Target: a lattice parameter c of 5.573 Å, within 0.090 Å, for one of 15 crystals of the NiAs type. Calculations are done one at a time with LDA in VASP.

Known mean atomic masses of the candidates:

```
candidate  mean atomic mass (u)
NiSe                      68.83
AgRu                     104.47
CoSe                      68.95
FeS                       43.95
PbS                      119.63
ZrSe                      85.10
SiC                       20.05
BaO                       76.66
NbAs                      83.91
InN                       64.41
WN                        98.92
NbC                       52.46
LaH                       69.96
HfSi                     103.29
NiTe                      93.15
```

For crystals of the NiAs type, earlier results link a higher mean atomic mass with a larger lattice parameter c in most cases. Candidates are picked with this in mind.

The first calculation, for HfSi, gives 6.588 Å. Since the value is too high, a crystal with a lower mean atomic mass is chosen next. This is NbAs, with 83.91 u, and it gives 6.955 Å. Contrary to the guide, NbAs gives a result further from the target. The search goes on with the mean atomic mass as a rough pointer only. To bring the value down, NbC is chosen (mean atomic mass 52.46 u, lower). Result: 5.301 Å. By a straight-line estimate the target lies at a mean atomic mass of about 57.63 u. Next is InN (64.41 u), the closest left: 5.592 Å. Search ends at InN, which gives 5.592 Å.